This section follows a search for the share of K replaced by Na at which the effective hole mass of KInTe2 (I4/mcm) equals 0.526 mₑ within 0.004 mₑ, using PBEsol+D3(BJ) in SIESTA. The atomic positions and cell shapes had already been relaxed with r2SCAN before the present calculations. Runs exist for 0, 25, 50, 75 and 100 % and for no other settings, so the question has to be answered on this grid.

Our first run is at 0 %. It gives 0.592 mₑ. Since the first run, made at the end of the range, gave a value that was too high, every setting that could lower it lies on the same side. We take 50 % next and find 0.537 mₑ. The change was in the right direction, yet too small. Going further, to 75 %, gives 0.518 mₑ. The search therefore ends without a setting that reaches the target within the tolerance. The results for 50 % and 75 %, which sit next to each other in the range, bracket the target of 0.526 mₑ, but both lie outside the tolerance. The best we can report is 75 %, with 0.518 mₑ, and a linear interpolation places the target at roughly 64 %.